Which of 11 crystals of three elements has a minimum direct gap of 3.04 eV, within 0.20 eV? The candidates were calculated one at a time with PW91 in GPAW to answer this. Before these calculations, all structures were relaxed with PBE. The mean atomic mass, already known for each candidate, is listed in the following table.

```json
[
  {"candidate": "PdPtF8", "structure": "C2", "mean atomic mass (u)": 45.35},
  {"candidate": "Sr3CdF8", "structure": "Pm-3m", "mean atomic mass (u)": 43.94},
  {"candidate": "Sc3GaO6", "structure": "R3", "mean atomic mass (u)": 30.06},
  {"candidate": "ScInSe3", "structure": "Cm", "mean atomic mass (u)": 79.34},
  {"candidate": "AlAgSe2", "structure": "I-42d", "mean atomic mass (u)": 73.20},
  {"candidate": "ScTlS2", "structure": "P6_3/mmc", "mean atomic mass (u)": 78.36},
  {"candidate": "ZrPb2O6", "structure": "C222", "mean atomic mass (u)": 66.85},
  {"candidate": "ZnSnO3", "structure": "R3c", "mean atomic mass (u)": 46.42},
  {"candidate": "CsCdF3", "structure": "cubic perovskite", "mean atomic mass (u)": 60.46},
  {"candidate": "SiGeO4", "structure": "P-6m2", "mean atomic mass (u)": 27.45},
  {"candidate": "SrMg2Bi2", "structure": "P-3m1", "mean atomic mass (u)": 110.84}
]
```

Earlier results for crystals of three elements show that those with a higher mean atomic mass mostly have a smaller minimum direct gap, and this guided the choice of candidates. Starting with Sr3CdF8, the calculation yields 4.84 eV. Being too high, the result leads to AlAgSe2, a candidate with a higher mean atomic mass of 73.20 u. Its calculation gives 1.07 eV. Drawing a straight line through the last two points gives a mean atomic mass of roughly 57.91 u for the target, and the nearest remaining candidate, CsCdF3 (60.46 u), yields 4.19 eV. A linear estimate based on the last two results suggests a mean atomic mass of about 65.16 u. The nearest remaining candidate is ZrPb2O6, at 66.85 u, with a result of 1.55 eV. No untried candidate lies in the range where the search now points. The results so far, read together with the guiding rule, indicate a mean atomic mass between 60.46 u and 66.85 u for the wanted crystal, and every candidate not yet computed lies outside it. The search therefore concludes here, with CsCdF3 at 4.19 eV as the closest result.